To see where the Fermi velocity of CdHgTeS (P4/mmm) comes to 7.50 ×10⁵ m/s within 0.02 ×10⁵ m/s, I varied the pressure and calculated each case with PBEsol in FLEUR. Of all the settings, only 0, 1.5, 3 and 4.5 GPa are open to me for runs.

The first calculation was at 0 GPa. It came out at 7.27 ×10⁵ m/s. The value from my first run was too low, and that run had used the last setting available in that direction. That left one side only, so I tried 3 GPa and got 7.51 ×10⁵ m/s. This meets the target of 7.50 ×10⁵ m/s within the tolerance, and I ended the search after two runs.